We seek the strain along [100] under uniaxial stress at which Al3As2P (I-4m2) has a volume per atom of 21.848 Å³ (tolerance 0.010 Å³). The volume per atom is calculated with PET-MAD-S 1.6+D3(BJ), using UPET. Restrict the search to 0, +0.75, +1.5 and +2.25 %, since these are the only settings at which runs can be carried out.

We start at 0 % and obtain 21.776 Å³. At present the value is too low. It is known that stretching a crystal usually gives it more volume, so the search moves to +1.5 %. This gives 21.935 Å³. Linearly, the target would lie at about +0.68 %. The closest setting available is +0.75 %. It gives 21.855 Å³. This is within the tolerance of the target, so the search ends here.